For HfCo2 (cubic Laves), the biaxial strain in the (001) plane is varied until the mean nearest-neighbour distance reaches 2.4924 Å within 0.0020 Å, with each run calculated by PBEsol in VASP. At settings other than -1.5, -1, -0.5 and 0 %, no runs could be done.

Starting at 0 % gives a value of 2.5272 Å. Up to this point the value was too high. It is known that stretching a crystal usually moves its atoms apart, so the search moved to −1 % and obtained 2.5037 Å. The last two runs give a linear estimate of about −1.48 %. The nearest setting to this is −1.5 %, where the result is 2.4919 Å. This is within the tolerance, so the search ended after three runs.